## Selecting one of the crystals that contain aluminium by its formation energy

I looked for a crystal among 13 crystals that contain aluminium with a formation energy of -1.71 eV/atom, within 0.04 eV/atom, calculating the formation energy for one candidate at a time with SevenNet-0 in SevenNet. The table below gives the known mean atomic mass for every candidate.

| candidate | structure | mean atomic mass (u) |
|---|---|---|
| AlNiCuAg | F-43m | 64.3 |
| Ti2Al5CoCuIr | Pm | 54.5 |
| Y3Al2N5 | Immm | 39.1 |
| Ta4Al11Ni | C222 | 67.5 |
| AlGaSbAs | R3m | 73.3 |
| Nb2Al5Cu2Rh5 | P4mm | 68.7 |
| Al2NiRh | P4/mmm | 53.9 |
| Al4SbAsP2 | P-42m | 45.8 |
| NbAlCo2 | P4/mmm | 59.4 |
| AlAuTe2 | R3m | 119.8 |
| Al4CuRu | P4/mmm | 45.4 |
| SmMn2AlAs | I4mm | 72.4 |
| AlGaCu2O4 | Pnnm | 36.0 |

For crystals that contain aluminium, earlier calculations show that the formation energy mostly rises with the mean atomic mass: a higher mean atomic mass usually comes with a higher formation energy. This guided my choice.

The first candidate is Ta4Al11Ni, whose formation energy comes out as -0.32 eV/atom.

To bring the result down, I turned to AlGaCu2O4, which has a lower mean atomic mass of 36.0 u. Its result is -1.73 eV/atom.

With this result, the crystal meets the target value -1.71 eV/atom, and no further candidates were needed.